This exercise looks for a formation energy of -2.0957 eV/atom, within 0.0700 eV/atom, among 13 crystals of space group P1. Candidates are run one after the other with PBEsol in VASP.

Previous calculations provide the volume per atom of each candidate. The table lists them.

```
candidate      volume per atom (Å³)
ZnCu2SnTeSe2S                23.043
Al4Cu4TeSe3S4                20.252
Li2Sb2Se3S                   21.923
Al3PdPt3Ge                   14.582
ZrSi3Ge2O12                  14.156
Al4GaAs2P3                   21.339
Zn4Si3GeN8                   10.531
Hf3Si6Ge3N16                 12.295
ZrW3O8                       10.491
Ga2TeSe2                     26.553
AlGa2InSb4                   30.257
Ga5InAs5P                    23.063
YSc2AlN4                     11.527
```

Earlier results for crystals of space group P1 show that those with a larger volume per atom mostly have a higher formation energy. This guides the choice of the next candidate.

Starting with Al4Cu4TeSe3S4, we get -0.6586 eV/atom.

This is too high, so the next candidate has a smaller volume per atom: ZrW3O8, with 10.491 Å³. It gives -2.1309 eV/atom.

The search ends with this crystal, which meets the target after two runs.